At which pressure does the band gap of Ba2TiSnO6 (Pmm2) come to 2.202 eV, within 0.030 eV? I settle this with revPBE calculations in SIESTA. Before these calculations, I had relaxed the crystal structures with PBE. The protocol allows runs at 0, 3, 6, 9 and 12 GPa and at no other settings.

My first calculation is at 0 GPa, with a result of 1.545 eV. 6 GPa is my second choice: the first run sat at one end of the available settings and returned a value that was too low, so the remaining options all lie on one side. The run with 6 GPa gives 1.958 eV. I estimate the target at about 9.5 GPa with a straight line through the previous two runs. Running at 9 GPa, the nearest setting, I obtain 2.146 eV. The last change was correct in direction but insufficient. The run at 12 GPa gives 2.275 eV. I stop here with no setting inside the tolerance. The results for the adjacent settings 9 GPa and 12 GPa lie on either side of 2.202 eV. Of these, 9 GPa comes closer, at 2.146 eV. Interpolating linearly between them, I would expect the target at about 10.3 GPa.